Out of 10 crystals that contain niobium, one with a volume per atom of 27.58 Å³ is wanted, within 1.00 Å³. The volume per atom of each candidate is calculated separately, with PBE in the unnamed code. Each candidate's mean atomic mass is already available and is shown in the table below.

```
candidate          structure  mean atomic mass (u)
Nb2B5                  Fd-3m                  34.3
MgNb2O4                 Cmcm                  39.2
HfNbSe4                 P6mm                  97.9
Nb3CdB                  Pmmm                  80.4
Rb2NbSb2              I4/mmm                 101.5
HfNb3F                 P-6m2                  95.2
NbTe               rock salt                 110.3
BaNbI6                 Fm-3m                 124.0
NbAuOs3     cubic perovskite                 172.1
HfNb2Si2O2            I4/mmm                  64.6
```

Among crystals that contain niobium, a higher mean atomic mass has mostly gone together with a larger volume per atom in earlier results, and the search uses this to choose the next candidate.

1. A first calculation for HfNb2Si2O2 gives a volume per atom of 14.38 Å³.
2. This is too low, so the next candidate has a higher mean atomic mass: Rb2NbSb2, whose mean atomic mass is 101.5 u. It gives 36.12 Å³.
3. A linear estimate puts the target at a mean atomic mass of about 87.0 u. Of the remaining crystals, Nb3CdB comes closest with 80.4 u, and its calculation gives 18.02 Å³.
4. From the last two results, a straight line reaches the target at a mean atomic mass of roughly 91.5 u. The remaining candidate closest to this is HfNb3F, at 95.2 u, and it gives 19.66 Å³.
5. That is too low. A candidate with a higher mean atomic mass is needed, so HfNbSe4 (97.9 u) comes next and gives 29.18 Å³.

After five runs, the search ends without a match. The results so far, together with the rule that guided the search, place the wanted crystal at a mean atomic mass between 95.2 u and 97.9 u. None of the remaining candidates falls in that range. The closest result was that of HfNbSe4, at 29.18 Å³.